At which biaxial strain in the (001) plane does the density of Al2InAsP2 (I-4m2) reach 3.68 g/cm³, within 0.01 g/cm³? This is answered here by calculations with revTPSS in VASP. Calculations are available only at the following settings: -3, -1.5, 0, +1.5 and +3 %.

Run one is made at +1.5 %. It gives 3.63 g/cm³. Because stretching a crystal usually lowers its density, a result that is too low tells us which side to search on. The next run uses 0 % and gives 3.68 g/cm³. This is close enough to 3.68 g/cm³ to stop, after two runs in total.